## Selecting from crystals that contain strontium by formation energy

Among 11 crystals that contain strontium, we look for a formation energy of -2.71 eV/atom, give or take 0.10 eV/atom. The candidates are calculated one after another using PBE in GPAW.

From earlier calculations we already know the volume per atom of each candidate:

```
candidate          structure  volume per atom (Å³)
SrGe2                 I4/mmm                  29.7
Sr2HfSi2O8              P4bm                  14.8
SrCaCu2Se4            P4/mmm                  24.4
SrZrTiPbO6             F-43m                  13.4
SrPbSe2                 R-3m                  30.8
SrTiTe3             P6_3/mmc                  31.0
BaSr4Al9                R-3m                  25.9
SrCaTi2O6             P4/mmm                  12.0
SrSnO3      cubic perovskite                  13.8
Ba3SrBiSb               Pmmm                  43.9
Sr2WMoO8                 I-4                  15.2
```

Earlier results give us a hint for crystals that contain strontium. Those whose volume per atom is larger mostly have a formation energy that is higher, so we pick candidates with that in mind.

The search begins with Sr2HfSi2O8, which gives -2.98 eV/atom. With the result below the target, the next choice is Sr2WMoO8, which has a larger volume per atom of 15.2 Å³. Its result is -2.62 eV/atom. That matches the target of -2.71 eV/atom, so this is the crystal we were looking for, found after two runs.